This search looks for the share of Si replaced by Sn at which SiC (zinc blende) reaches a bulk modulus of 166 GPa, within 4 GPa. I ran the calculations with PBEsol in VASP 6.6.1. My runs are restricted to a fixed set of settings, namely 0, 25, 50, 75 and 100 %.

I began with a run at 100 %, which gave 135 GPa. Because the first result was too low at the extreme setting, only one side of the range is left to search. I took 50 % next and obtained 175 GPa. With the target between 50 % and 100 %, the next run was at 75 %. The result was 154 GPa. This search stops without a setting that meets the tolerance. The target of 166 GPa falls between the results of the adjacent settings 50 % and 75 %, and neither is close enough. The best available is 50 %, which gave 175 GPa. A linear estimate between them places the target at about 61 %.